# A screen of crystals that contain tellurium for a target Young's modulus

The search covers 12 crystals that contain tellurium. Its aim is a Young's modulus of 64.2 GPa, within 1.0 GPa. Each step is one calculation with MACE-MPA-0 in MACE. The following table shows the volume per atom for each candidate. The values come from earlier calculations.

| candidate | structure | volume per atom (Å³) |
|---|---|---|
| MgHg2Te3 | P3m1 | 36.28 |
| Zn5TeSe2S2 | Imm2 | 23.37 |
| Mg2ZnBeTe4 | R3m | 30.27 |
| CdHg3Te3S | Pmm2 | 34.38 |
| Mg4ZnHg3Te6Se2 | Cm | 33.17 |
| ZnCdHgTe3 | Cm | 34.35 |
| CdTe | rock salt | 28.99 |
| TlCuTe2 | P-4m2 | 32.50 |
| NbTe4 | P4/mcc | 29.46 |
| CdCoTe2 | P-4m2 | 30.41 |
| Ge3PbTe2Se2 | C2/m | 26.86 |
| Zn2BeHgTe4 | Pm | 29.59 |

The choice of candidate follows a rule for crystals that contain tellurium. In earlier results, a larger volume per atom mostly came with a lower Young's modulus.

1. First, Mg4ZnHg3Te6Se2 is calculated. It gives 37.6 GPa.
2. The result falls short. Next comes Ge3PbTe2Se2, with a smaller volume per atom of 26.86 Å³. The calculation gives 55.8 GPa.
3. If the last two results are joined by a straight line, the target corresponds to a volume per atom of roughly 23.95 Å³. Among those not yet calculated, Zn5TeSe2S2 (23.37 Å³) is nearest, and the result is 64.3 GPa.

This crystal meets the target of 64.2 GPa. The search ends here.